Which pressure gives Ca3Ga (Fm-3m) the volume per atom we want?

For Ca3Ga (Fm-3m), which pressure gives a volume per atom of 25.912 Å³, within 0.300 Å³? I find out by running MACE-MPA-0 calculations in MACE 0.3.16. Runs are available at 0, 2, 4 and 6 GPa and at no other setting.

I begin with 0 GPa, which yields 30.297 Å³. With the value too high, I look at what we know: pressure lowers the volume per atom. This points me to 4 GPa, and that run gives 26.087 Å³. That is close enough to 25.912 Å³, and the search ends.